# Identifying a crystal with a given maximum zone-centre phonon frequency without LO shift among crystals of space group P3m1

We search 9 crystals of space group P3m1 for one with a maximum zone-centre phonon frequency without LO shift of 841.63 cm⁻¹ to within 20.00 cm⁻¹. Candidates are calculated one after another using PET-OMat-S in UPET. Values of the volume per atom are already available for all candidates from earlier calculations and are summarized in the following table.

```
candidate	volume per atom (Å³)
HfSi2C3	12.353
WMoC	12.632
CaZnCd2O4	16.128
SiC3	8.199
Ca3SiSe	29.049
Cd2TeSe	33.062
Mg5HgTeSe5	28.772
Ga3In3Sb2N4	18.749
CdCo2O3	13.723
```

Earlier results for crystals of space group P3m1 show a tendency for the maximum zone-centre phonon frequency without LO shift to be lower when the volume per atom is larger. This is used to guide the selection. Starting with Ca3SiSe, we obtain a maximum zone-centre phonon frequency without LO shift of 325.14 cm⁻¹. Since the result is too low, the next candidate should have a smaller volume per atom. We choose WMoC, with 12.632 Å³, and obtain 616.10 cm⁻¹. The result lies below the target. Moving to a smaller volume per atom, we calculate SiC3 (volume per atom 8.199 Å³) and find 1083.77 cm⁻¹. From the last two results, a linear estimate suggests a volume per atom of about 10.494 Å³. We therefore calculate HfSi2C3, whose volume per atom of 12.353 Å³ is the closest left, and obtain 839.61 cm⁻¹. This crystal is therefore the one that was sought, and the search ends after four runs.